Locating the share of Si replaced by C at which Si (diamond) reaches a target longitudinal speed of sound

This section describes a search: at which share of Si replaced by C does the longitudinal speed of sound of Si (diamond) come to 12.31 km/s, within 0.50 km/s? The calculations were done with PBEsol, using GPAW. Only the settings 0, 12.5, 50, 75 and 100 % can be computed, and the search is restricted to these values.

The search begins at 0 %, with a result of 8.70 km/s. Since the first run, at the very edge of the range, fell short of the target, the search could only move one way. The run at 12.5 % followed and returned 9.00 km/s. The last step went the right way but not far enough, so we go on to 50 %. It gives 12.11 km/s. With this result inside the tolerance, the search is complete. It took three runs in total.